**Finding the biaxial strain in the (001) plane that gives ZrTiO4 (I-4m2) a chosen mean nearest-neighbour distance**

For ZrTiO4 (I-4m2), the question is which biaxial strain in the (001) plane gives a mean nearest-neighbour distance of 1.9858 Å within 0.0009 Å. It is answered with MACE-MPA-0+D3(BJ) calculations, run in MACE 0.3.16. Runs are possible at -3, -2, -1 and 0 %, and not at any setting in between.

At 0 %, the first run yields 2.0037 Å. Here the value is too high, and stretching a crystal usually moves its atoms apart. This points to -1 % as the next setting, which yields 1.9996 Å.

That step was in the right direction but too small, and the next run is at -3 %. It yields 1.9863 Å. The target, 1.9858 Å, is reached within the tolerance, so the search ends.